At which strain along [100] under uniaxial stress does the density of Ba3ZrTi2O9 (Cmmm) reach 6.090 g/cm³, to within 0.010 g/cm³? Calculations with PBE in VASP answer this. The available settings are -3, -1.5, 0, +1.5 and +3 %, and no others.

Starting at 0 %, the value comes out at 6.000 g/cm³. -1.5 % is tried next because the value so far is too low and stretching a crystal usually lowers its density. The result is 6.047 g/cm³.

The last two runs, joined by a straight line, point to about -2.9 %. The run is made at -3 %, the nearest setting, and gives 6.094 g/cm³. That meets the target of 6.090 g/cm³ within the tolerance, so no further runs are needed.